### The bulk modulus of crystals that contain sulfur: a screening for a specified value

From a set of 13 crystals that contain sulfur, a crystal with a bulk modulus of 58.42 GPa, within 4.00 GPa, is to be found. For this, MACE-MPA-0 calculations in MACE 0.3.16 are carried out on one candidate after another.

Values of the volume per atom from earlier calculations are available for all candidates and are collected below.

```
candidate         volume per atom (Å³)
Sr4ScNbS8 (C2/m)                25.765
MgPb2Se2S (Immm)                26.416
Ca4CSI2 (C2/m)                  26.797
ScAgSO (P3m1)                   18.468
Zn7SeS6 (Imm2)                  20.680
ZnHgSeS (Pmm2)                  25.207
Zn3Se2S (I-4m2)                 22.529
VCuS2 (P-3m1)                   14.482
EuTiSO2 (P4/mmm)                15.146
Pb2SeS (Fd-3m)                  28.718
BaHfSO2 (P4/mmm)                18.304
CdHg2Se2S (Imm2)                29.433
Hf2Si2SeS (P4mm)                17.330
```

In earlier results for crystals that contain sulfur, the volumes per atom and bulk moduli mostly move in opposite directions: a larger volume per atom goes with a lower bulk modulus. The search draws on this.

The first calculation concerns EuTiSO2. Its bulk modulus comes out at 135.83 GPa.

The result lies above the target. Moving to a larger volume per atom, the next candidate is Pb2SeS (28.718 Å³), which gives 46.36 GPa.

A straight line through the last two results puts the target at a volume per atom of about 26.889 Å³. Of the remaining candidates, Ca4CSI2 comes closest (26.797 Å³), and it gives 37.81 GPa.

Against the expected tendency, Ca4CSI2 takes the result further from the target. The volume per atom evidently does not determine the outcome alone, and the search goes on. Since the value falls short of the target, the next candidate should have a smaller volume per atom. The calculation for Zn3Se2S, whose volume per atom is 22.529 Å³, gives 60.82 GPa.

This lies within the tolerance, and the crystal is accordingly the one being looked for.